## Thickness of a film with (100) faces required for a target minimum direct gap in In2SeS2 (C2)

The aim is to find the thickness of a film with (100) faces at which the minimum direct gap of In2SeS2 (C2) reaches 0.739 eV, within 0.030 eV. This is determined from r2SCAN+D3(BJ) calculations in VASP 6.6.1. The crystal structures were relaxed with PBE before these calculations. Results can be obtained for 4.9, 9.9, 14.8 and 19.8 Å, and for no setting in between or beyond.

The initial run is at 9.9 Å. It gives 1.281 eV. The result lies above the target. With only one run the trend is unknown, so 14.8 Å is tried next and gives 0.863 eV. The change was in the right direction but too small. A run further on, at 19.8 Å, gives 0.751 eV. This meets the target within the tolerance. The search ends after three runs.

The table below lists all runs described above in the order they were performed.

```
thickness (Å)  minimum direct gap (eV)
9.9                              1.281
14.8                             0.863
19.8                             0.751
```